## Finding a target effective electron mass among crystals that contain calcium

Which of 14 crystals that contain calcium has an effective electron mass of 0.24 mₑ, within 0.02 mₑ? We calculate the effective electron mass with r2SCAN in VASP, one candidate at a time. We know the band gap of each candidate from earlier calculations, and the table shows these values.

| candidate | structure | band gap (eV) |
|---|---|---|
| Ca5ZnO6 | P-6m2 | 2.75 |
| CaZn3F8 | Pm-3m | 4.56 |
| K2CaMgF6 | Fm-3m | 7.69 |
| BaCaSn2O6 | Amm2 | 1.94 |
| Ca2YNbO6 | Cc | 3.80 |
| SrCaHf2O6 | Imm2 | 4.72 |
| CaZn3O4 | Cm | 1.79 |
| BaSrCa2Sb2O | I4mm | 0.98 |
| CaY2Se4 | spinel | 2.59 |
| BaCaZr2O6 | Cmmm | 3.69 |
| Ca2TaBiO6 | Fm-3m | 2.30 |
| Sr2CaO3 | P-3m1 | 3.81 |
| SrCaTi2O6 | Cmmm | 2.31 |
| Ca3BBr3N2 | R32 | 3.71 |

To choose among the candidates, the search uses what earlier results show for crystals that contain calcium, namely that a larger band gap mostly comes with a larger effective electron mass. For Ca3BBr3N2, the first candidate, the calculated effective electron mass is 0.40 mₑ. Too high, so we pick a crystal with a smaller band gap, namely BaCaZr2O6 at 3.69 eV. It yields 0.54 mₑ. Here the rule of thumb fails: BaCaZr2O6 moves away from the target, which shows that the band gap is only part of the picture. Since the value is too high, we choose Ca5ZnO6, with a smaller band gap of 2.75 eV. The calculation gives 0.49 mₑ. This is too high, so the next candidate has a smaller band gap: Ca2TaBiO6, with 2.30 eV. It gives 0.62 mₑ. Ca2TaBiO6 does not follow the rule of thumb: its result lies further from the target, so more than the band gap matters. A smaller band gap should bring the value down, so we try CaZn3O4 (1.79 eV) and find 0.25 mₑ. So the search ends here, with the crystal it looks for.